**Choosing the biaxial strain in the (001) plane for a target density in Lu2SiO5 (P2_1/c)**

For Lu2SiO5 (P2_1/c), we search for the biaxial strain in the (001) plane that gives a density of 7.789 g/cm³, with a tolerance of 0.002 g/cm³. The calculations use PBE in VASP. The available settings are -2.25, -1.5, -0.75 and 0 %. Nothing in between can be computed.

We start at 0 % and get 7.671 g/cm³.

A value that is too low has to be corrected, and because stretching a crystal usually lowers its density, the correction means going to -1.5 %. That run gives 7.788 g/cm³. We stop at -1.5 %, where the value of 7.788 g/cm³ meets the target. In total we made two runs.